For Si2GeN4 (P2_1/m), the band gap should come to 3.499 eV, within 0.020 eV. Calculations with GFN1-xTB in tblite 0.8.0 determine the strain along [001] under uniaxial stress needed. Calculations are available only at the following settings: 0, +0.8, +1.6 and +2.4 %.

We start at 0 % and obtain 3.694 eV. Starting at an extreme setting gave a value above the target. The remaining candidates therefore all lie on one side, and +0.8 % is tried next. The result is 3.603 eV. The last two runs, joined by a straight line, point to about +1.71 %. The run at +1.6 %, the nearest setting, gives 3.496 eV. Here the result meets the tolerance, and the search ends.

The runs described above are gathered here, with the earliest first.

| strain (%) | band gap (eV) |
|---|---|
| 0 | 3.694 |
| 0.8 | 3.603 |
| 1.6 | 3.496 |